Which of the 11 crystals of three elements reaches a lattice thermal conductivity at 300 K of 40.8 W/(m K), within 2.0 W/(m K), follows from calculations with PET-OMat-S in UPET 0.3.1, run for one candidate at a time.

The candidates and their known mean atomic masses are as follows.

| candidate | mean atomic mass (u) |
|---|---|
| TiSiC2 (R3m) | 25 |
| Sc2InN3 (I-4m2) | 41 |
| Ba2PBr (R-3m) | 96 |
| Zn2SnO4 (Imma) | 45 |
| Ga6SbP5 (P3m1) | 58 |
| GaBP2 (P-4m2) | 36 |
| MgGeO3 (R-3) | 29 |
| In3SbP2 (I-4m2) | 88 |
| Ga3Sb2P (Imm2) | 81 |
| Al2Se2S (Imm2) | 49 |
| BPO4 (I-4) | 18 |

Among crystals of three elements, a higher mean atomic mass mostly goes with a lower lattice thermal conductivity at 300 K, according to earlier results. The search uses this to choose candidates.

Starting with Zn2SnO4, the search obtains 9.2 W/(m K).

That is too low, so the next candidate has a lower mean atomic mass: BPO4, with a mean atomic mass of 18 u. It gives 47.6 W/(m K).

A straight line through the last two results reaches the target at a mean atomic mass near 23 u. Nearest among those left is TiSiC2 (25 u), with a result of 86.0 W/(m K).

TiSiC2 moves the result away from the target, which shows that the mean atomic mass alone does not decide the outcome. Since the value lies above the target, the search picks Sc2InN3, whose mean atomic mass of 41 u is higher. It gives 42.0 W/(m K).

This crystal meets the target of 40.8 W/(m K), so no further candidate follows.